We look for a crystal among 12 crystals that contain aluminium whose effective hole mass is 1.082 mₑ, within 0.050 mₑ. The effective hole mass is calculated with r2SCAN+D3(BJ)-ATM, using the unnamed plane-wave code, for one candidate after the other.

We start from the band gap of each candidate, which earlier calculations have already provided:

| candidate | structure | band gap (eV) |
|---|---|---|
| AlGa5In2As8 | I-4m2 | 0.8 |
| Zn3Al3Sb2AsSe3 | Cm | 1.1 |
| Y2AlGa2InN6 | P1 | 2.6 |
| ZnAlPS | R3m | 2.5 |
| LaScAl2O6 | P4/mmm | 2.4 |
| Al3InN4 | P3m1 | 1.9 |
| ScAlO3 | R3c | 5.3 |
| AlS | P6_3mc | 1.8 |
| YAlGaInO6 | R3 | 3.5 |
| Al2InSbP2 | P3m1 | 1.0 |
| LaY3Al4O12 | Im-3m | 3.6 |
| Al2Ga4As3P3 | P1 | 1.7 |

For crystals that contain aluminium, a larger band gap has mostly gone together with a larger effective hole mass in earlier results, and this helps us decide which candidate to try.

For ZnAlPS, the first candidate, the calculated effective hole mass is 0.389 mₑ.

Too low. The next choice is LaY3Al4O12, with a larger band gap of 3.6 eV, and it yields 0.796 mₑ.

The value falls short of the target, so we go to a larger band gap. For ScAlO3 (band gap 5.3 eV), the result is 1.109 mₑ.

Since this is close enough to 1.082 mₑ, we have found the crystal and stop here after three runs.